Target substitution energy: 4.18 eV, within 0.20 eV. Candidates: 11 silver-doped crystals. Calculated one by one, r2SCAN, the unnamed code.

The table lists the distance to the site's neighbours for each candidate. These values come from earlier calculations.

| candidate | crystal structure | defect | mean distance to neighbours (Å) |
|---|---|---|---|
| In3Au4Sn3 | P3m1 | Ag-doped, cell of 30 atoms | 2.8671 |
| WN | WC type | Ag-doped, cell of 36 atoms | 2.3598 |
| MnNiHO3 | Cmc2_1 | Ag-doped, cell of 24 atoms | 2.1287 |
| Ba2MgGa7 | P-4m2 | Ag-doped, cell of 40 atoms | 2.6641 |
| FePt3 | P4/mmm | Ag-doped, cell of 32 atoms | 2.7685 |
| ZnS | zinc blende | Ag-doped, cell of 54 atoms | 2.4686 |
| Mg3Zn5O8 | Cm | Ag-doped, cell of 32 atoms | 2.2079 |
| MgS | P6_3mc | Ag-doped, cell of 32 atoms | 2.5248 |
| Cd8Au5 | I-43m | Ag-doped, cell of 26 atoms | 3.0552 |
| MgCu2GeTe4 | I-42m | Ag-doped, cell of 40 atoms | 2.7559 |
| ZnSiN2 | Pna2_1 | Ag-doped, cell of 32 atoms | 2.2213 |

For silver-doped crystals, a larger distance to the site's neighbours mostly goes with a lower substitution energy. That is from earlier results. We use it to pick the next candidate.

Run 1 is Ag-doped WN. Its substitution energy comes out at 0.36 eV.

This is below the target, so a crystal with a smaller distance to the site's neighbours is next: Ag-doped MnNiHO3, with 2.1287 Å. It gives 5.15 eV.

Linear estimate: distance to the site's neighbours near 2.1755 Å. Nearest remaining candidate is Ag-doped Mg3Zn5O8, at 2.2079 Å. Got 4.23 eV.

This is the one. We stop here.